What strain along [100] under uniaxial stress gives Si4GeSnN8 (P1) the density we want?

At which strain along [100] under uniaxial stress does the density of Si4GeSnN8 (P1) reach 4.548 g/cm³, give or take 0.006 g/cm³? Calculations with PBEsol in VASP can answer that. Results can be obtained for -2.4, -1.2, 0, +1.2 and +2.4 % and nothing in between.

A first calculation at 0 % yields 4.599 g/cm³. The value so far is too high. Since stretching a crystal usually lowers its density, the next setting to try is +1.2 %, which gives 4.568 g/cm³. The last two runs, joined by a straight line, reach the target at roughly +2.0 %. So the next run is at +2.4 %, the nearest setting available, giving 4.537 g/cm³. The search ends without a match. Settings +1.2 % and +2.4 % sit next to each other and bracket the target of 4.548 g/cm³, but both results miss it by more than the tolerance. Of the two, +2.4 % comes closer, with 4.537 g/cm³. Drawing a straight line between them puts the target at roughly +2.0 %.

The table below lists every run described above, in the order in which they were made.

| strain (%) | density (g/cm³) |
|---|---|
| 0 | 4.599 |
| 1.2 | 4.568 |
| 2.4 | 4.537 |